At which biaxial strain in the (0001) plane does the density of InAg (P-3m1) come to 8.261 g/cm³, within 0.007 g/cm³? Calculations with PBE in VASP answer this. The data set covers 0, +1, +2 and +3 % and no intermediate settings.

The search opens with a run at +1 %, which gives 8.281 g/cm³. It is known that stretching a crystal usually lowers its density. With the current value too high, the next setting is +2 %, and it gives 8.248 g/cm³. No setting meets the tolerance. The target of 8.261 g/cm³ lies between the results for +1 % and +2 %, which are neighbouring settings, but neither is close enough. The closer one is +2 %, with 8.248 g/cm³. A straight line between the two results reaches the target at about +1.6 %.